# Search over share of Sn replaced by Ge for a target lattice parameter a in Ca3SnO (Pm-3m)

The search described below seeks the share of Sn replaced by Ge at which Ca3SnO (Pm-3m) has a lattice parameter a of 4.814 Å, within 0.005 Å, with every run done with PBE in VASP. Runs are available at 0, 33.3, 66.7 and 100 % and at no other settings, which means the setting in question can only be one of these.

Starting at 0 %, the calculation gives 4.848 Å. With the first run placed at an extreme setting and its result too high, the remaining choices all lay on one side of it. The search therefore continued with 33.3 %, and the result there was 4.814 Å. That is close enough to 4.814 Å to fall within the tolerance, and no further runs were needed.